The study seeks the strain along [110] under uniaxial stress at which SnO (P4/nmm) has a volume per atom of 16.151 Å³, within 0.020 Å³. We run HSE06+D3(BJ) in the unnamed code to find it. Runs are available at -3, -2, -1 and 0 % and at no other setting.

A first calculation at 0 % gives 16.508 Å³. It is known that stretching a crystal usually gives it more volume. As the present result is too high, the search continues with −1 % and finds 16.386 Å³. From the last two runs, a linear estimate puts the target at about −2.9 %. The run at −3 %, the nearest available setting, returns 16.164 Å³. This falls inside the tolerance, and no further run is needed.